### Screening crystals of space group R-3m that contain oxygen for a target Debye temperature

The aim is to find, among 11 crystals of space group R-3m that contain oxygen, a crystal whose Debye temperature is within 20.0 K of 439.3 K. Each candidate is calculated in turn with PET-OMAD-S in UPET 0.3.1. Earlier calculations give the following values of volume per atom for the candidates.

| candidate | volume per atom (Å³) |
|---|---|
| PdIrO2 | 12.429 |
| RbTlO2 | 16.620 |
| Ba2CuIO2 | 27.061 |
| GaInO2 | 12.745 |
| InCuO2 | 13.653 |
| LiAlO2 | 8.039 |
| CoPdO2 | 10.063 |
| Mg2GaIn3O8 | 12.245 |
| LaCuO2 | 18.006 |
| LiGaO2 | 8.843 |
| LiRhO2 | 9.315 |

For crystals of space group R-3m that contain oxygen, earlier results indicate that the Debye temperature is mostly lower where the volume per atom is larger. This guides the choice. The first candidate, PdIrO2, gives 307.2 K. Too low. The next candidate has a smaller volume per atom: LiGaO2, at 8.843 Å³, gives 614.7 K. From the last two results, a straight line suggests a volume per atom of about 10.888 Å³. CoPdO2, with 10.063 Å³, is nearest among the rest and gives 503.4 K. Too high. The next candidate has a larger volume per atom: Mg2GaIn3O8, at 12.245 Å³, gives 457.1 K. It is thus the crystal sought, identified after four runs.